The aim is to find the biaxial strain in its plane at which the ionisation energy of ZnCd2Cl6 (single layer) comes to 7.974 eV, within 0.007 eV, using LDA calculations in GPAW. The accessible settings are limited to 0, +1.2, +2.4 and +3.6 %, and no intermediate values can be run.

The search starts at 0 %, which gives 7.909 eV. Because the opening run used the extreme setting and fell short of the target, the remaining options all lie on one side of it. Next in line is +1.2 %, with a result of 7.976 eV. Here the result falls within the tolerance, which concludes the search.